Finding the thickness of a film with (11-20) faces that gives MgZnO2 (P3m1) its wanted electron affinity

At which thickness of a film with (11-20) faces does the electron affinity of MgZnO2 (P3m1) reach 3.17 eV, within 0.01 eV? Calculations with HSE06@PBE in GPAW 26.7.0 answer this. Before these calculations, the crystal structures were relaxed with PBEsol. Only the settings 4.9, 6.5, 8.2 and 9.8 Å are available for a run, and the search stays within them.

At 8.2 Å, the first calculation yields 3.31 eV. The value is too high, but one run cannot tell us the direction. So we try 6.5 Å and obtain 3.27 eV.

Still not far enough, so the search moves further to 4.9 Å, which gives 3.17 eV. That is close enough to the target of 3.17 eV, and the search ends here.